Calculations with mBJ in VASP 6.6.1 were performed for one candidate at a time, in order to identify among 10 crystals of space group Pm one whose effective hole mass is 3.09 mₑ, within 0.04 mₑ. Prior to these calculations, the structures were relaxed with r2SCAN.

The candidates are listed below together with their minimum direct gap, as determined in earlier calculations.

| candidate | minimum direct gap (eV) |
|---|---|
| Mg3Zn2CdTe6 | 2.32 |
| AlGa4In3N8 | 1.87 |
| ScIn3N4 | 1.73 |
| ScAl3N4 | 4.87 |
| ScGa3N4 | 3.44 |
| MgZn2GaInO6 | 2.39 |
| Sc2Al3B3N8 | 3.15 |
| ScAl3Ga4N8 | 3.82 |
| ScAl3In4N8 | 1.97 |
| La2Lu2N3F3 | 2.98 |

For crystals of space group Pm, earlier results indicate that the effective hole mass is mostly larger where the minimum direct gap is larger. This was taken into account when the candidates were chosen. The calculation for AlGa4In3N8, taken first, gave 0.62 mₑ. A crystal with a larger minimum direct gap was needed after this low value, and ScAl3N4, at 4.87 eV, was calculated, giving 3.11 mₑ. The result matches the target of 3.09 mₑ, and the search among the crystals was ended.